**Searching over strain along [001] under uniaxial stress for a target uniaxial stress in HfO2 (P4_2/nmc)**

For HfO2 (P4_2/nmc), we look for the strain along [001] under uniaxial stress that gives a uniaxial stress of -1.58 GPa (within 0.30 GPa). Calculations with PBE in VASP will tell us. Keep in mind that we cannot pick any setting we like. Runs exist for -1, -0.5, +0.5 and +1 % and nothing else.

We begin with a run at +1 %. It returns 2.52 GPa. So far the value is too high. Since more stretching needs more tensile stress, the search moves to +0.5 %. That run gives 1.29 GPa.

From a straight line through the last two results, we expect the target near -0.67 %. The nearest setting on offer is -0.5 %. There we get -1.37 GPa. This is close enough to the target of -1.58 GPa. We stop here.